Finding the biaxial strain in the (0001) plane that gives MgGeN2 (P3m1) a wanted band gap

For MgGeN2 (P3m1), the band gap is to be brought to 0.388 eV, within 0.020 eV, by choosing the biaxial strain in the (0001) plane. Calculations with r2SCAN in VASP at different settings settle the question. Here the available settings are 0, +1, +2 and +3 %, and results exist for no others.

A first calculation at 0 % yields 0.598 eV. We started at one end of the available settings, and the value there is too high. Only the settings on the opposite side can help, so the next run uses +1 % and yields 0.488 eV. On a straight line through the last two points, the target lies at about +1.9 %. The closest setting we can use is +2 %, and there the result is 0.387 eV. The result agrees with 0.388 eV to within the tolerance, and no further runs are needed.

The table below lists every run described above, in the order in which it was carried out.

| strain (%) | band gap (eV) |
|---|---|
| 0 | 0.598 |
| 1 | 0.488 |
| 2 | 0.387 |